Using CP2K with PBE, I determine at which biaxial strain in the (11-20) plane the volume per atom of Sc2GaBi3 (P-6m2) is 28.816 Å³, to within 0.010 Å³. The set of settings I can compute is fixed to -2.25, -1.5, -0.75 and 0 %, and no other setting can be checked.

Run 1 is at -0.75 %. It gives 28.881 Å³. The result so far is too high. Since stretching a crystal usually gives it more volume, I move to -1.5 %, which gives 28.818 Å³. This is close enough to 28.816 Å³, so no further run is needed.